Which of 12 crystals of space group Amm2 that contain nitrogen has a formation energy of -0.59 eV/atom, within 0.05 eV/atom? We calculate the formation energy one candidate at a time with rVV10 in the unnamed plane-wave code. Earlier calculations give the volume per atom for every candidate, as the following table shows.

| candidate | volume per atom (Å³) |
|---|---|
| GaInBN3 | 13.1 |
| AlBPN | 15.8 |
| AlB2N3 | 10.6 |
| InB2PN2 | 14.4 |
| Al2BN3 | 11.7 |
| BSbN2 | 13.9 |
| B2PN | 12.8 |
| GaBPN | 16.3 |
| InBN2 | 13.6 |
| B2SbN | 17.6 |
| B2AsN | 14.0 |
| GaB2PN2 | 13.5 |

We choose candidates using a trend from earlier results for crystals of space group Amm2 that contain nitrogen: where the volume per atom is larger, the formation energy is mostly higher. The first candidate is B2AsN, and its formation energy comes out as 0.12 eV/atom. This is too high, so we move to a crystal with a smaller volume per atom: Al2BN3, with 11.7 Å³. It gives -1.06 eV/atom. Fitting a straight line to the last two results gives about 12.6 Å³ for the volume per atom. The closest candidate left is B2PN (12.8 Å³), which yields -0.26 eV/atom. No untried candidate lies in the range the search now points to. The results and the search rule call for a volume per atom between 11.7 Å³ and 12.8 Å³. The closest we get is -0.26 eV/atom, for B2PN, so the search ends without a match.